## Which biaxial strain in the (0001) plane gives FeCoNi (P3m1) the desired density

The goal is a density of 8.40 g/cm³ for FeCoNi (P3m1), within 0.01 g/cm³. We vary the biaxial strain in the (0001) plane and calculate with MEAM in LAMMPS 22 Jul 2025. Calculations are available only at 0, +0.5, +1 and +1.5 %.

Run one uses +0.5 % and gives 8.45 g/cm³.

The value so far is too high. Since stretching a crystal usually lowers its density, the next run uses +1 %. It gives 8.40 g/cm³.

This is within the tolerance of the target, so the search stops.